Which strain along [110] under uniaxial stress gives AlCuPt2 (P4/mmm) the Fermi velocity we want?

The goal is to find the strain along [110] under uniaxial stress that brings the Fermi velocity of AlCuPt2 (P4/mmm) to 6.366 ×10⁵ m/s, with a tolerance of 0.030 ×10⁵ m/s. Each run is a WC calculation in FLEUR. Before these calculations, all structures were relaxed with LDA. In this exercise, calculations are limited to -1.5, 0, +1.5 and +3 %.

At 0 %, the first calculation gives 6.033 ×10⁵ m/s. This value is below the target. With only one point, the direction is not yet clear, so we try +1.5 % next and get 6.225 ×10⁵ m/s. The linear estimate from the last two runs is about +2.6 %. Of the available settings, +3 % is nearest. It gives 6.381 ×10⁵ m/s. That is close enough to the target of 6.366 ×10⁵ m/s, and we stop after three runs.